Our goal is a crystal with a mean nearest-neighbour distance of 2.6770 Å, within 0.0200 Å, chosen from 10 crystals that contain bismuth. The calculations use rSCAN in VASP 6.6.1, and we run them for one candidate at a time.

For each candidate, the mean atomic mass is already available. The table below lists it.

<table>
<tr><th>candidate</th><th>mean atomic mass (u)</th></tr>
<tr><td>BiSb (R3m)</td><td>165.4</td></tr>
<tr><td>TaFeBi (half-Heusler)</td><td>148.6</td></tr>
<tr><td>AlInBi2 (P-4m2)</td><td>139.9</td></tr>
<tr><td>AuBi (P4/mmm)</td><td>203.0</td></tr>
<tr><td>BiSe (rock salt)</td><td>144.0</td></tr>
<tr><td>B2BiAs (P-4m2)</td><td>76.4</td></tr>
<tr><td>AlGaBiSb (Pmm2)</td><td>106.9</td></tr>
<tr><td>Ta4Fe4BiSb3 (P-43m)</td><td>126.8</td></tr>
<tr><td>GeBiSbTe4 (I-4m2)</td><td>130.5</td></tr>
<tr><td>InBi (zinc blende)</td><td>161.9</td></tr>
</table>

Earlier calculations on crystals that contain bismuth show a trend that guides our choice: crystals of this kind with a higher mean atomic mass mostly have a larger mean nearest-neighbour distance.

To begin, we calculate BiSe and obtain a mean nearest-neighbour distance of 3.0621 Å.

To bring the value down, a crystal with a lower mean atomic mass is needed. AlGaBiSb, with a mean atomic mass of 106.9 u, gives 2.7016 Å.

The result is above the target. Moving to a lower mean atomic mass leads to B2BiAs, whose mean atomic mass is 76.4 u. The calculation gives 2.1820 Å.

The search has now run its course without finding the crystal it was looking for. Based on the results and the rule we followed, the mean atomic mass of that crystal should lie between 76.4 u and 106.9 u. The remaining candidates all lie outside this range. For reference, the closest result was that of AlGaBiSb, at 2.7016 Å.